A surface energy of 2.79 J/m², within 0.08 J/m², was sought among 11 films with (110) faces by calculating one candidate at a time with PBEsol in VASP 6.6.1.

Earlier calculations have provided the mean nearest-neighbour distance for each candidate. These values are given below.

| candidate | crystal structure | film | mean nearest-neighbour distance (Å) |
|---|---|---|---|
| FeNi3B2(110) | Fmm2 | 5.4 Å | 2.02 |
| Ti2CuAu(110) | P4mm | 4.5 Å | 2.54 |
| CdS(110) | rock salt | 5.7 Å | 2.66 |
| AlSb(110) | zinc blende | 10.9 Å | 2.66 |
| TiNi2W(110) | P4/mmm | 5.6 Å | 2.55 |
| CdAg(110) | CsCl type | 7.0 Å | 2.86 |
| PbSnS2(110) | P4/mmm | 11.8 Å | 2.63 |
| Fe2PdPt(110) | Pmmm | 4.3 Å | 2.50 |
| BeSiAs2(110) | I-42d | 7.5 Å | 2.25 |
| MnCoB4(110) | Pmm2 | 4.7 Å | 1.77 |
| Rh3Te4(110) | C2/m | 7.6 Å | 2.54 |

Earlier results for films with (110) faces show that those with a larger mean nearest-neighbour distance mostly have a lower surface energy. This relation was used to guide the choice of candidates. A value of 1.00 J/m² was obtained for the first candidate, BeSiAs2(110). This result is too low, so a candidate with a smaller mean nearest-neighbour distance was taken next: MnCoB4(110), with a mean nearest-neighbour distance of 1.77 Å. It gave 2.72 J/m². This crystal was therefore identified as the one sought, after two runs.